Which of 13 crystals of three elements has an effective electron mass of 0.58 mₑ, within 0.03 mₑ? I calculated the effective electron mass with PBEsol in VASP 6.6.1, one candidate at a time. The following table shows, for every candidate, the minimum direct gap known from earlier calculations.

| candidate | structure | minimum direct gap (eV) |
|---|---|---|
| MgZn3Se4 | P-4m2 | 1.5 |
| KLiO2 | P6_3/mmc | 2.8 |
| Mg7ZnO8 | P2/m | 3.7 |
| Mg3ZnO4 | Pm-3m | 3.4 |
| Mg3HgO4 | Cm | 0.6 |
| Si5SnC6 | P31m | 2.3 |
| HgSiO3 | C2/m | 0.6 |
| Sc2GaN3 | I4/mmm | 0.4 |
| ScSbO3 | R-3 | 2.7 |
| GeSnO4 | I4_1md | 1.0 |
| CaCd2P2 | P-3m1 | 0.9 |
| K2CaF4 | I4/mmm | 6.0 |
| TaGaO4 | P2/c | 3.6 |

I relied on a trend seen in earlier results for crystals of three elements: where the minimum direct gap is larger, the effective electron mass is mostly larger as well.

I started with Sc2GaN3, which gives 0.23 mₑ.

Too low, so I looked for a larger minimum direct gap and took Si5SnC6 (2.3 eV). The result is 0.39 mₑ.

That is too low, so I turned next to a crystal with a larger minimum direct gap: Mg3ZnO4, whose minimum direct gap is 3.4 eV. It gives 0.27 mₑ.

Against the rule of thumb, Mg3ZnO4 took the result further from the target. The minimum direct gap alone does not decide the outcome, and the search goes on. Since the result is too low, the next candidate has a larger minimum direct gap. I chose K2CaF4 (6.0 eV), which gives 0.57 mₑ.

I therefore take this crystal as the answer to the search, after four runs in total.